**Selecting among crystals that contain lithium by volume per atom**

Which of 13 crystals that contain lithium has a volume per atom of 29.91 Å³, within 0.70 Å³? The volume per atom is calculated with PBE in VASP, one candidate at a time.

Each candidate comes with its mean atomic mass, which is already known:

```
candidate            mean atomic mass (u)
LiAg2SbI6 (P4/m)                   110.58
LiNiAsO4 (I-4)                      29.22
Li2CS3 (P6_3/mcm)                   20.35
LiMnF3 (R-3)                        23.77
NaLiAg8Cl10 (P-1)                   62.37
Li2TaNbO6 (P4/mmm)                  38.37
LiMg6InO8 (P4/mmm)                  24.72
Li2NbFe3O8 (R-3m)                   28.74
Li4Ta3NbGe4O20 (Pm)                 39.81
LiZnPS4 (I-4)                       33.08
KLiS2 (P3m1)                        27.54
Li7InO4 (C2/m)                      18.95
NaLiTe2 (P6_3/mmc)                  71.28
```

The choice of candidate rests on a trend from earlier results for crystals that contain lithium. Those with a higher mean atomic mass mostly show a larger volume per atom. The first candidate is Li7InO4, with a volume per atom of 13.16 Å³. The result is too low. With a higher mean atomic mass of 71.28 u, NaLiTe2 is next and gives 29.84 Å³. Its value matches the target of 29.91 Å³ within the tolerance, so this is the crystal we were looking for.